## Finding the biaxial strain in the (001) plane at which Co4Ru2WMo (Amm2) has the density we want

The goal is a density of 11.92 g/cm³ for Co4Ru2WMo (Amm2), within 0.02 g/cm³. We look for the biaxial strain in the (001) plane that gives it. The runs use PBEsol in VASP 6.6.1. There are runs at 0, +1, +2 and +3 %. Those are the only settings we can use.

First try: +1 %. That gives 12.22 g/cm³.
The value came out too high. What we know is that stretching a crystal usually lowers its density. So +3 % is the sensible next step. It gives 11.91 g/cm³.
That result falls inside the tolerance. The search ends here, with two runs in total.
Between the runs, interpolation gives about +2.94 % for a value of exactly 11.92 g/cm³.